# Search among crystals that contain arsenic for a given density

Search among 12 crystals that contain arsenic for a density of 5.999 g/cm³, within 0.200 g/cm³. Each candidate is calculated separately with PBEsol, using Quantum ESPRESSO 7.5.

The mean atomic mass is already known for each candidate and is listed below.

<table>
<tr><th>candidate</th><th>structure</th><th>mean atomic mass (u)</th></tr>
<tr><td>B4AsN3</td><td>P3m1</td><td>20.0</td></tr>
<tr><td>AlAsN2</td><td>P3m1</td><td>32.5</td></tr>
<tr><td>Ga4InAs2N3</td><td>R3m</td><td>58.6</td></tr>
<tr><td>KMg4As2P</td><td>P4/mmm</td><td>39.6</td></tr>
<tr><td>Ga2AsP</td><td>Cm</td><td>61.3</td></tr>
<tr><td>Al5As3P2</td><td>I-4m2</td><td>42.2</td></tr>
<tr><td>In2BAsP2</td><td>P3m1</td><td>62.9</td></tr>
<tr><td>LaRu3As2</td><td>P6/mmm</td><td>98.7</td></tr>
<tr><td>YAsO4</td><td>I4_1/amd</td><td>38.0</td></tr>
<tr><td>Cu2AsBr</td><td>R3m</td><td>70.5</td></tr>
<tr><td>Al5As3P2</td><td>R3m</td><td>42.2</td></tr>
<tr><td>NiAs</td><td>NiAs type</td><td>66.8</td></tr>
</table>

Earlier results for crystals that contain arsenic show that those with a higher mean atomic mass mostly have a higher density. This guides the choice of the next candidate. We start with Al5As3P2 (R3m). The result is 3.200 g/cm³. To raise the result, NiAs is taken next, with a higher mean atomic mass of 66.8 u. It gives 7.947 g/cm³. A line through the last two points meets the target at a mean atomic mass of about 56.7 u. Ga4InAs2N3, with 58.6 u, lies closest and yields 5.944 g/cm³. The tolerance is met, and the search ends with this crystal.